Search among crystals of space group Pm-3m for a given density

The question is which of 13 crystals of space group Pm-3m reaches a density of 9.192 g/cm³ to within 0.200 g/cm³. Candidates are calculated one after another with MACE-MPA-0 in MACE.

Already available for all candidates is the mean atomic mass, tabulated below.

```
candidate,mean atomic mass (u)
Rb3AuO,93.9
HfIn3N4,72.4
Zr3TiO8,37.5
Ni3HgC,77.7
La3MgO,91.4
Co4N,49.9
Li3ClO,14.5
Fe3NiN,48.0
Cr3InN,57.0
Y3BiSe4,98.9
GdB6,31.7
Zr3VO8,37.7
Ca4SeO3,35.9
```

Within crystals of space group Pm-3m, the mean atomic mass and the density have so far tended to rise together, those with a higher mean atomic mass mostly having a higher density. This informs the selection.

Candidate 1: Zr3VO8. Result: 5.707 g/cm³. Too low. Moving to a higher mean atomic mass, the search takes Ni3HgC, whose mean atomic mass is 77.7 u, and obtains 11.196 g/cm³. On a linear estimate the target corresponds to a mean atomic mass of about 63.1 u. Among those left, Cr3InN lies closest with 57.0 u. Its result is 7.794 g/cm³. Linear estimate from the last two results: a mean atomic mass of about 65.5 u. The closest candidate left is HfIn3N4, at 72.4 u, which gives 9.311 g/cm³. This is the crystal that was sought, and the search ends.